Searching films with (0001) faces for a wanted ionisation energy

Here we ask which of 12 films with (0001) faces comes within 0.100 eV of an ionisation energy of 8.452 eV. Calculations with LDA in VASP are run for one candidate after another. Before these calculations, all structures were relaxed with PBEsol.

Earlier calculations provide the band gap of every candidate, as listed here.

```
candidate       crystal structure    film  band gap (eV)
Al2S3(0001)                  R-3c  10.9 Å            1.2
Rh2O3(0001)                  R-3c   6.9 Å            0.2
GeO2(0001)                 P3_221   9.5 Å            3.4
Si3N4(0001)                P6_3/m   5.8 Å            2.3
Lu2O3(0001)                 P-3m1  11.4 Å            3.5
Sn3N4(0001)                P6_3/m   3.4 Å            1.2
Al2O3(0001)                P3_121  11.0 Å            3.4
CdSnO3(0001)                  R-3  20.0 Å            1.4
LiNbO3(0001)                  R-3  18.9 Å            3.9
Ti3Zn2O8(0001)               R-3m   4.7 Å            2.5
Sc2O3(0001)                  R-3c   9.4 Å            4.1
Y2O3(0001)                   R-3c  10.0 Å            2.5
```

When choosing among films with (0001) faces, it helps that a larger band gap has mostly gone with a higher ionisation energy in earlier results for such crystals. We let this guide the search. Our first calculation is for LiNbO3(0001), with a result of 7.059 eV. The result is below the target. We therefore move to a larger band gap and try Sc2O3(0001) (4.1 eV), which gives 8.399 eV. With that, this crystal meets the target of 8.452 eV, and no further candidates need checking.